We look for the biaxial strain in the (0001) plane that brings the density of ZnGeO3 (R-3) to 6.084 g/cm³, within 0.020 g/cm³, using r2SCAN calculations in the unnamed plane-wave code. Only the settings -2.4, -1.2, 0, +1.2 and +2.4 % are available for runs.

First run: +1.2 %, giving 6.169 g/cm³.

The result so far is too high. As stretching a crystal usually lowers its density, the search moves to +2.4 %, which yields 6.076 g/cm³.

The run at +2.4 % gives 6.076 g/cm³ and meets the target. In all, two runs were needed.

For exactly 6.084 g/cm³, interpolation between runs gives about +2.30 %.